Our goal is a crystal with a minimum direct gap of 4.0 eV, within 0.1 eV, among 16 crystals that contain hafnium. With revPBE in SIESTA, we calculate one candidate at a time until we find one.

For every candidate the formation energy is known from earlier calculations, and the table below summarises these values.

| candidate | formation energy (eV/atom) |
|---|---|
| ZrHfO4 (P-4m2) | -3.3316 |
| HfMoO5 (I4mm) | -2.3584 |
| Hf2SN2 (Immm) | -1.7366 |
| HfO2 (rutile) | -3.3662 |
| HfGeO4 (I4_1/a) | -2.4638 |
| Sr2HfSnN4 (C2/m) | -0.8843 |
| Hf3SnO8 (P-43m) | -2.8060 |
| BaCaHf2O6 (Amm2) | -3.2693 |
| ZrHf3O8 (P-43m) | -3.3015 |
| Ca2HfSnO6 (Fm-3m) | -2.5550 |
| Hf3SiO8 (Immm) | -3.0280 |
| HfCdSi2O7 (C2) | -2.5149 |
| HfO2 (P4_2/nmc) | -3.3303 |
| HfSnO4 (P-4m2) | -2.3075 |
| ZrHf3O8 (I-42m) | -3.4261 |
| Ba2HfTiO6 (Fm-3m) | -3.2018 |

The choice of candidates is guided by earlier results for crystals that contain hafnium, in which a higher formation energy mostly comes with a smaller minimum direct gap.

We begin the search with Ca2HfSnO6, obtaining a minimum direct gap of 3.4 eV. Because the value is below the target, we look for a lower formation energy and take Hf3SnO8 (-2.8060 eV/atom). Its result is 3.6 eV. From the last two results, a linear estimate gives a formation energy of roughly -3.3080 eV/atom. Among the candidates left, ZrHf3O8 (P-43m) is nearest with -3.3015 eV/atom. The result is 4.4 eV. A straight line through the last two results puts the target at a formation energy of about -3.0537 eV/atom. Of the candidates left, Hf3SiO8 is closest, at -3.0280 eV/atom. It gives 2.6 eV. A straight line through the last two results puts the target at a formation energy of about -3.2407 eV/atom. Nearest remaining: BaCaHf2O6 (-3.2693 eV/atom), which gives 3.9 eV. The search among the crystals is complete, since this one meets the target of 4.0 eV.